We want the biaxial strain in the (001) plane at which Cs2NaInCl6 (Fm-3m) has an in-plane stress of -0.9 GPa. A deviation of up to 0.1 GPa is acceptable. The calculations use optB88-vdW in CP2K. Runs are available only at -1.6, -0.8, +0.8 and +1.6 %.

First run: at +1.6 %, the result is 0.8 GPa. So far the value is too high. We know that more stretching needs more tensile stress. The search therefore moves to -0.8 %. The result is -0.4 GPa. A straight line through the last two runs reaches the target at about -1.80 %. The nearest available setting is -1.6 %. It gives -0.9 GPa. The target was -0.9 GPa. This result lies within the tolerance, so we stop after three runs.